### ReMo3Se4S4 (P3m1): biaxial strain in the (0001) plane needed for a given volume per atom

Target: a volume per atom of 18.76 Å³ (within 0.04 Å³) for ReMo3Se4S4 (P3m1). The biaxial strain in the (0001) plane is varied and each setting is calculated with PBE+D3(BJ) in GPAW. The entries for this crystal cover -1, 0, +1 and +2 % and no other settings.

The search begins at +1 % with a result of 18.50 Å³. So far the value is too low. It is known that stretching a crystal usually gives it more volume. Accordingly +2 % is tried next and yields 18.77 Å³. This value is close enough to 18.76 Å³, so no further runs are needed. Total: two runs.